Target: a mean nearest-neighbour distance of 2.492 Å for TiVSi2 (Cmmm), tolerance 0.002 Å. Variable: strain along [001] under uniaxial stress. Calculations: PBEsol in Quantum ESPRESSO. Only the settings -1.5, 0, +1.5 and +3 % can be run.

Run 1 at 0 %: 2.502 Å. Value so far: too high. Known behaviour: stretching a crystal usually moves its atoms apart. Next setting: −1.5 %, result 2.492 Å. This is within tolerance of the target, and the search ends.